For GaIn3 (Cmmm), we search for the pressure that gives a lattice parameter c of 8.317 Å within 0.009 Å, calculating each setting with PBEsol in the unnamed plane-wave code. Keep in mind that calculations are available only at 0, 1, 2, 3 and 4 GPa, so the answer has to be one of these settings.

The first run, at 0 GPa, gives 8.460 Å.

So far the result is too high. Recall that pressure usually shortens the lattice parameters. Following that, we try 2 GPa next and obtain 8.363 Å.

A linear estimate from the last two points puts the target near 2.9 GPa. We take the closest setting, 3 GPa, and obtain 8.322 Å.

This meets the target of 8.317 Å within the tolerance, so no further runs are needed.